The question is which pressure brings the density of LuTaO4 (P-4m2) to 10.799 g/cm³, within 0.020 g/cm³. It is answered with PBEsol in VASP 6.6.1. The data set covers 0, 1.5, 3, 4.5 and 6 GPa and no other settings.

Run 1 is at 0 GPa. The result is 10.721 g/cm³. The value so far is too low. Since pressure raises the density, the next run uses 1.5 GPa. It gives 10.801 g/cm³. The target is met within the tolerance. The search ends after two runs.